Finding a crystal with a chosen formation energy among crystals of space group R3

Which of 12 crystals of space group R3 has a formation energy of -0.4407 eV/atom, within 0.1000 eV/atom? We calculate the formation energy one candidate at a time with PW91 in SIESTA 5.4.2.

The following table collects the mean atomic mass, which is known in advance for all candidates.

| candidate | mean atomic mass (u) |
|---|---|
| V3InO6 | 36 |
| TaNbAg2O6 | 59 |
| AlGa3O6 | 33 |
| ScAlIn2O6 | 40 |
| Al4Ni3Pt | 60 |
| TiAlBi2O6 | 59 |
| ScAlBi2O6 | 59 |
| ScAlGa2O6 | 31 |
| LaAlBi2O6 | 68 |
| Li2TaNbO6 | 38 |
| In4Ni3Pt | 104 |
| Nb3AlPtW3 | 132 |

For crystals of space group R3, earlier results indicate that the formation energy is mostly higher where the mean atomic mass is higher, and the search made use of this.

The first candidate is Li2TaNbO6, whose formation energy comes out as -2.7550 eV/atom. The result is below the target, so In4Ni3Pt, with a higher mean atomic mass of 104 u, is calculated next and gives -0.0677 eV/atom. The value exceeds the target, so the next candidate has a lower mean atomic mass. This is LaAlBi2O6, with 68 u, and it gives -2.1303 eV/atom. Taken together, the results so far and the rule that guided the search place the wanted crystal at a mean atomic mass between 68 u and 104 u, yet none of the candidates still untried falls in that interval. The closest result came from In4Ni3Pt, at -0.0677 eV/atom, and the search ends here after three runs.